# Solving for biaxial strain in the (001) plane: the mean nearest-neighbour distance of TaCuS3 (Pnma)

Which biaxial strain in the (001) plane yields a mean nearest-neighbour distance of 2.270 Å (within 0.001 Å) for TaCuS3 (Pnma)? We answer with PBEsol calculations in VASP. Runs are possible at -1.2, 0, +1.2 and +2.4 %, and at no other setting.

A first run at 0 % returns 2.265 Å.

We know that stretching a crystal usually moves its atoms apart. With the current value too low, this points to +1.2 %, which yields 2.270 Å. This matches the target 2.270 Å within the tolerance, so no further run is needed. The search uses two runs.